We asked at which pressure the lattice parameter a of MgPbS2 (R3m) reaches 3.982 Å, to within 0.010 Å, and answered this with rev-vdW-DF2 calculations in VASP. The setting can take only the values 0, 1.5, 3 and 6 GPa, and no other values were available for the calculations.

The search begins at 6 GPa, with a result of 3.887 Å.

At this point the value is too low. It is known that pressure usually shortens the lattice parameters. Following this, we chose 1.5 GPa, which gives 4.032 Å.

A straight line through the last two runs reaches the target at about 3.1 GPa. The nearest available setting is 3 GPa, which gives 3.981 Å.

This is within the tolerance of the target, and the search ends here.